This memo records a search for the biaxial strain in the (001) plane at which GaB4P5 (Cm) reaches a band gap of 0.19 eV, give or take 0.01 eV. All runs use PBEsol in VASP 6.6.1. I can run the calculation at -1.2, 0, +1.2 and +2.4 % and at no other setting.

My first setting was 0 %, which gives 0.36 eV. Too high. A single run gives no direction, so I added a run at +2.4 % and got 0.39 eV.

That step went the wrong way, so I switched to -1.2 % on the other side. It gives 0.19 eV. The result is within tolerance of the target, so no further runs are needed. Total: three runs.